The task for TiO2 (P4_2/mnm) is to find the biaxial strain in the (001) plane that brings its density to 4.29 g/cm³, within 0.01 g/cm³, using Buckingham calculations in LAMMPS. Only -1.2, 0, +1.2 and +2.4 % are available as settings for the runs.

Run 1, at 0 %, comes out at 4.37 g/cm³. Result too high at this point. It is known that stretching a crystal usually lowers its density. Following that, +1.2 % was tried and gave 4.30 g/cm³. That is within tolerance, so the search stops here.